Target minimum direct gap in crystals that contain rubidium

The question is which of 15 crystals that contain rubidium has a minimum direct gap of 6.55 eV, within 0.20 eV. The minimum direct gap is calculated with WC in SIESTA, one candidate after the other. Candidates and their known mean atomic mass:

| candidate | structure | mean atomic mass (u) |
|---|---|---|
| RbIO3 | R3m | 52 |
| Rb2Ni3S4 | Fmmm | 53 |
| Rb2KBiF6 | Fm-3m | 53 |
| Rb2PtCl6 | Fm-3m | 64 |
| Rb4LiF5 | R-3m | 44 |
| RbO | P6_3/mmc | 51 |
| RbLaSe2 | R-3m | 96 |
| RbLaO2 | R-3m | 64 |
| Rb3SbBr6 | Fm-3m | 86 |
| RbLiCu2Te2 | P-3m1 | 79 |
| RbKCa2F6 | Fm-3m | 32 |
| Rb2Pt3S4 | Fmmm | 98 |
| Rb2SnCl6 | Fm-3m | 56 |
| RbClO3 | R3m | 34 |
| RbLiNb2O6 | R3 | 37 |

For crystals that contain rubidium, earlier results link the two properties. Those with a higher mean atomic mass mostly have a smaller minimum direct gap. The next candidate is chosen on this basis.

1. The search begins with Rb2Pt3S4, which gives 1.41 eV.
2. Below the target, so we move to a lower mean atomic mass. RbLiNb2O6 has 37 u and gives 3.89 eV.
3. This falls short. The next candidate, RbKCa2F6, has a lower mean atomic mass of 32 u. Its result is 6.51 eV.

This is the one that was looked for. The search stops after three runs.